# Setting the biaxial strain in the (100) plane to reach a wanted volume per atom for Cu4Ag3Pt (Pmm2)

We want the biaxial strain in the (100) plane that brings the volume per atom of Cu4Ag3Pt (Pmm2) to 13.890 Å³, with a tolerance of 0.006 Å³. To find it, we run calculations with PBEsol in VASP 6.6.1 at several settings. The available settings are limited to 0, +0.5, +1 and +1.5 %.

Run one is at +1.5 % and yields 13.970 Å³.
The value so far is too high. Since stretching a crystal usually gives it more volume, the next setting should be +0.5 %. It gives 13.894 Å³.
The result falls within the tolerance, so the search is finished after two runs.